The question here is which of 9 crystals of space group P3m1 that contain oxygen has a band gap of 3.531 eV to within 0.100 eV. We calculate the band gap candidate by candidate with LDA, using CP2K.

The mean atomic mass is already known for every candidate and is listed below.

| candidate | mean atomic mass (u) |
|---|---|
| Mg2ZnCdO4 | 36.3 |
| Zn5CdS3O3 | 48.6 |
| Si3GeO8 | 23.7 |
| Zn5CdS5O | 51.3 |
| Ti2SiPbO8 | 38.3 |
| Zn2HgO3 | 63.2 |
| MgZn2CdO4 | 41.4 |
| MgHg3O4 | 86.3 |
| MgHg3S2O2 | 90.3 |

Among crystals of space group P3m1 that contain oxygen, a higher mean atomic mass has mostly gone together with a smaller band gap in earlier results. This trend guides which candidate we try next. First in line is MgHg3O4. Its band gap is 0.000 eV. The value lies below the target, so we move to Zn5CdS3O3, whose lower mean atomic mass of 48.6 u should help. It gives 0.000 eV. The result falls short of the target, which points to a lower mean atomic mass. We therefore take Si3GeO8 (23.7 u) and obtain 5.473 eV. From a linear estimate based on the last two results, the target corresponds to a mean atomic mass near 32.5 u. The closest remaining candidate is Mg2ZnCdO4 (36.3 u), which yields 0.842 eV. Our results, together with the rule that guided the search, narrow the mean atomic mass of the wanted crystal to a window from 23.7 u to 36.3 u. No untried candidate lies in that window, so the search ends here after four runs. The closest result was 5.473 eV for Si3GeO8.